Which of the crystals that contain zirconium had the wanted bulk modulus

Among 15 crystals that contain zirconium, one was sought with a bulk modulus of 147.3 GPa, within 8.0 GPa. The PET-OMat-S calculations, run in UPET 0.3.1, took one candidate at a time. For each candidate, the mean nearest-neighbour distance was known from previous calculations. These values are collected in the following table.

```
candidate	structure	mean nearest-neighbour distance (Å)
Zr6AlSiC4	P-6m2	2.404
Zr2NbCN2	Immm	2.262
ZrHfAl2Ni2	P-62m	2.572
BaSrZr2O6	Fm-3m	2.277
ScZr2V	Pmm2	3.012
Zr3Ti5N4	Amm2	2.131
ZrTi2CrN4	P2/m	2.134
ZrTaCo4Si4	Cmmm	2.351
MgZr3	Cu3Au type	3.164
ZrTi2TaSi6Ge2	C2	2.590
ZrTa3C4	Pmmm	2.249
ZrHfTi2Si4Ge4	P2	2.619
ScZr5GaTe2	Amm2	2.856
Zr2TaN3	P-3m1	2.249
Zr2Fe8WMo	P3m1	2.529
```

For crystals that contain zirconium, earlier results suggested that a larger mean nearest-neighbour distance usually meant a lower bulk modulus, so the search followed that lead.

The first candidate was MgZr3, with a bulk modulus of 71.4 GPa. That was too low, so the next candidate had a smaller mean nearest-neighbour distance: ScZr5GaTe2, with 2.856 Å. It gave 101.0 GPa. Fitting a straight line to the two latest results gave a mean nearest-neighbour distance of about 2.374 Å. The nearest remaining candidate, ZrTaCo4Si4 with 2.351 Å, yielded 188.4 GPa. According to a linear estimate, the target corresponded to a mean nearest-neighbour distance of about 2.588 Å. The best match left was ZrTi2TaSi6Ge2, at 2.590 Å, giving 134.8 GPa. Joining the last two results with a straight line suggested a mean nearest-neighbour distance near 2.534 Å. Zr2Fe8WMo, at 2.529 Å, was the nearest remaining choice and gave 107.9 GPa. Contrary to the rule of thumb, Zr2Fe8WMo took the value further from the target. The mean nearest-neighbour distance alone did not decide the outcome, and the search continued. Since the value was below the target, Zr6AlSiC4 was tried next, with a smaller mean nearest-neighbour distance of 2.404 Å. The result was 149.8 GPa. That was close enough to 147.3 GPa, so this crystal was the one the search had been looking for. It took six runs.